A crystal with a Young's modulus of 126.2 GPa, to within 10.0 GPa, is to be found among 17 crystals that contain silicon. Each candidate is calculated in turn with PET-MAD-S 1.6 in UPET. The following table lists the candidates together with their volume per atom, taken from earlier calculations.

```
candidate    structure  volume per atom (Å³)
SiSnPb              Cm                31.801
SiSn3C             R3m                23.260
Ti4Pd3PtSi8         Pm                14.641
NbW3Si6Ge2          Cm                14.032
ZrSi4GeN8          R3m                 9.492
SiSn2Pb           P3m1                32.645
TiWSi4            C2/m                13.577
TiTaSi2           Pmmm                15.032
Si9Sn              R3m                21.452
Ti3VSi8           Amm2                13.735
HfSi3Pb2N8          C2                12.642
NbW2Si6           C2/m                13.696
Nb6SiC2N3         Amm2                12.113
HfMoSi            P3m1                17.725
Hf2SiN4          I-42d                12.183
SiSnPb3            R3m                35.745
Si11Sn5             Pm                24.304
```

In the earlier results for crystals that contain silicon, the Young's modulus was mostly lower for crystals whose volume per atom is larger. This trend guided the order in which candidates were examined. For the first candidate, Ti4Pd3PtSi8, a value of 138.2 GPa is found. The last value lies above the target. Moving to a larger volume per atom, TiTaSi2 (15.032 Å³) is calculated, and 185.6 GPa is obtained. Against expectation, TiTaSi2 gives a value further from the target. The volume per atom thus does not account for everything, and further candidates are calculated. A crystal with a larger volume per atom is required, as the last value is too high. HfMoSi, whose volume per atom is 17.725 Å³, yields 146.3 GPa. The straight line through the two latest results indicates a volume per atom of about 19.102 Å³. Among those left, Si9Sn, at 21.452 Å³, is nearest. It yields 121.0 GPa. The target 126.2 GPa is thereby met, so this crystal was taken as the one looked for.